The question is simple to state: what strain along [110] under uniaxial stress gives HfTiN2 (P4/mmm) a transverse strain of -0.158 %, to within 0.030 %? Calculations with PET-OMat-S in UPET 0.3.1 provide the answer. I can only run the calculation at the following settings: -1.6, -0.8, +0.8 and +1.6 %.

A run at +1.6 % comes first, and it yields -0.328 %. My result is too low at this point. Since a crystal that is stretched in one direction usually shrinks across it, the next setting should be -0.8 %. It gives 0.166 %. A straight line through the last two runs reaches the target at about +0.77 %. The nearest setting available is +0.8 %, which gives -0.166 %. That is close enough to the target of -0.158 %, and I stop after three runs.